We wish to know the biaxial strain in the (001) plane at which the band gap of Mg2TeSe (I-42d) comes to 1.937 eV, give or take 0.010 eV. Calculations with PBEsol+SOC, carried out in VASP, will settle the question. All geometries were taken from earlier relaxations with r2SCAN. It should be borne in mind that the computations are limited to -2.4, -1.2, 0, +1.2 and +2.4 %.

Starting at 0 %, the result is 2.043 eV. This is too high, and a single run cannot tell us which way to go, so a second run is made at +1.2 %. It gives 1.989 eV. From a linear estimate, about +2.4 % should hit the target. The closest available setting is +2.4 %, and its result is 1.934 eV. This meets the target of 1.937 eV within the tolerance, and the search ends after three runs.

All of the calculations discussed so far are summarised below, in the order in which they were made.

```
strain (%)  band gap (eV)
0                   2.043
1.2                 1.989
2.4                 1.934
```